We want to find the biaxial strain in the (0001) plane at which Lu2O3 (P-3m1) has a band gap of 3.804 eV, to within 0.004 eV. The calculations are done with PBE+D3 in SIESTA. Each run must use one of the settings -1.5, -0.75, 0, +0.75 and +1.5 %. Other settings are not available.

The first run, at -0.75 %, gives 3.778 eV. That is too low. With one run we cannot tell which way to go, so a second run is made at -1.5 %. It gives 3.802 eV. With this, the target of 3.804 eV is met within the tolerance, and the search stops.